We search 10 crystals of space group P3m1 that contain carbon for a crystal with a mean nearest-neighbour distance of 2.0384 Å, accepting deviations up to 0.0090 Å. Each candidate is calculated separately with PBE+D3(BJ) in VASP. To guide the search, we use the mean atomic mass, which is known for each candidate and is shown below.

| candidate | mean atomic mass (u) |
|---|---|
| TaNbSb2C4 | 70.68 |
| Be3CS | 14.22 |
| TaSbC2 | 81.68 |
| Si3GeSnC3 | 38.95 |
| GePbCS | 80.98 |
| SiGePb2C4 | 70.39 |
| VBiC2 | 70.99 |
| Si5Ge4C3 | 38.91 |
| TaBiC2 | 103.49 |
| NbBiC2 | 81.48 |

Among crystals of space group P3m1 that contain carbon, a higher mean atomic mass has in earlier results mostly gone together with a larger mean nearest-neighbour distance. The search uses this to decide which candidate to try.

As the first candidate we take VBiC2. Its mean nearest-neighbour distance comes out at 2.0990 Å. Because the last result is too high, we move to SiGePb2C4, whose mean atomic mass of 70.39 u is lower. The calculation yields 2.0194 Å. To raise the value toward the target, a crystal with a higher mean atomic mass is chosen next: TaNbSb2C4, at 70.68 u, which gives 2.0982 Å. With the target set at 2.0384 Å, the computed values and the rule behind the search indicate that the crystal sought should have a mean atomic mass somewhere between 70.39 u and 70.68 u. None of the untried candidates lies in that range, so the search ends after three runs. The result that came nearest was 2.0194 Å, obtained for SiGePb2C4.